The question here is at which pressure the lattice parameter b of Al7As2P3N2 (Cm) reaches 3.6296 Å, within 0.0030 Å. I answered it with LDA calculations in CP2K 2026.2. Runs are possible only at the following settings: 0, 1.5, 3 and 6 GPa.

The search begins at 0 GPa. Here the result is 3.6600 Å. So far the result is too high. Since pressure usually shortens the lattice parameters, the next setting should be 3 GPa. The run with 3 GPa gives 3.6278 Å. This is within the tolerance. The search is complete.